### Screening crystals of space group Cm by minimum direct gap

This search runs through 10 crystals of space group Cm, one calculation at a time, until one has a minimum direct gap of 0.9 eV, within 0.1 eV. All calculations use rev-vdW-DF2 in VASP. Before these calculations, each structure was relaxed with another method, PBE+D3(BJ). The mean atomic mass of every candidate is already known and is listed in the table below.

```json
[
  {"candidate": "Ga5InTe6", "mean atomic mass (u)": 102.4},
  {"candidate": "Mo2SeS3", "mean atomic mass (u)": 61.2},
  {"candidate": "Ga3Se2S", "mean atomic mass (u)": 66.5},
  {"candidate": "Ta2BiPS4O4", "mean atomic mass (u)": 66.2},
  {"candidate": "GaIn3S4", "mean atomic mass (u)": 67.8},
  {"candidate": "ScSbTe2Se", "mean atomic mass (u)": 100.2},
  {"candidate": "WSeS", "mean atomic mass (u)": 98.3},
  {"candidate": "WMo3S8", "mean atomic mass (u)": 60.7},
  {"candidate": "ZrHf3Se7S", "mean atomic mass (u)": 101.0},
  {"candidate": "Sb4Te3S3", "mean atomic mass (u)": 96.6}
]
```

The choice of candidates is guided by what earlier results show for crystals of space group Cm: a higher mean atomic mass usually comes with a smaller minimum direct gap. For WMo3S8, tried first, the minimum direct gap is 1.5 eV. The last result lies above the target, which calls for a higher mean atomic mass. The candidate Ga3Se2S, at 66.5 u, yields 0.9 eV. This result is within the tolerance, and so this crystal is the answer to the search.